Exercise: which of 13 crystals of space group P4/mmm has a density of 6.2 g/cm³, within 0.3 g/cm³? The density is calculated with PW91 in VASP 6.6.1, one candidate at a time.

Each candidate comes with a known mean atomic mass, shown in the table.

<table>
<tr><th>candidate</th><th>mean atomic mass (u)</th></tr>
<tr><td>ScAlN2</td><td>24.99</td></tr>
<tr><td>WMo3</td><td>117.92</td></tr>
<tr><td>AlCo2Mo</td><td>60.20</td></tr>
<tr><td>BaCaHf2O6</td><td>63.04</td></tr>
<tr><td>Cd2AsH</td><td>75.19</td></tr>
<tr><td>HfTiN2</td><td>63.59</td></tr>
<tr><td>TaRu</td><td>141.01</td></tr>
<tr><td>TaAl2Rh</td><td>84.46</td></tr>
<tr><td>Ba2TiSnO6</td><td>53.72</td></tr>
<tr><td>HfTaC2</td><td>95.87</td></tr>
<tr><td>NbAlCo2</td><td>59.44</td></tr>
<tr><td>Sr2ScNbO6</td><td>40.91</td></tr>
<tr><td>TaMo5</td><td>110.12</td></tr>
</table>

Earlier results for crystals of space group P4/mmm show that those with a higher mean atomic mass mostly have a higher density. We use this to choose the next candidate.

1. We start with HfTaC2. The result is 13.4 g/cm³.
2. We are too high. A crystal with a lower mean atomic mass should help. ScAlN2 has 24.99 u and gives 4.1 g/cm³.
3. Draw a straight line through the last two points. It meets the target near a mean atomic mass of 41.00 u. The closest remaining candidate is Sr2ScNbO6 (40.91 u). The result is 4.9 g/cm³.
4. A straight line through the last two results puts the target at a mean atomic mass of about 66.78 u. Of the crystals left, HfTiN2 comes nearest, with 63.59 u. It gives 9.8 g/cm³.
5. Fit a straight line to the last two results. The target then lies at a mean atomic mass of roughly 46.93 u. So we take Ba2TiSnO6, whose mean atomic mass is 53.72 u. It gives 6.4 g/cm³.

The search ends here, since this crystal is the one we looked for.